### A search among crystals of space group I-4 that contain selenium for a prescribed Young's modulus

This search examines 12 crystals of space group I-4 that contain selenium for a Young's modulus of 51.9 GPa, with a tolerance of 1.0 GPa. Each candidate is calculated individually with PET-MAD-S 1.6, using UPET. The mean nearest-neighbour distance of each candidate is known from earlier calculations and is listed below.

| candidate | mean nearest-neighbour distance (Å) |
|---|---|
| Cd5Te4Se | 2.756 |
| AlGaHgSe4 | 2.448 |
| Hg5Te4Se | 2.771 |
| ZnCu2GeSe4 | 2.409 |
| CaAlGaSe4 | 2.470 |
| LiAl2AgSe4 | 2.451 |
| Al2CuAgSe4 | 2.434 |
| Zn5Te4Se | 2.559 |
| CdCu2SiSe4 | 2.381 |
| Cu2HgSnSe4 | 2.467 |
| CaMgInAgSe4 | 2.620 |
| HgAl2Se4 | 2.443 |

In earlier results for crystals of space group I-4 that contain selenium, the crystals with a larger mean nearest-neighbour distance mostly have a lower Young's modulus. The search makes use of this.

1. Starting with HgAl2Se4, one obtains a Young's modulus of 54.6 GPa.
2. The value is above the target. A larger mean nearest-neighbour distance is therefore sought, and Cu2HgSnSe4 (2.467 Å) is calculated next, giving 52.3 GPa.

This crystal therefore meets the target of 51.9 GPa, and the search concludes after two runs.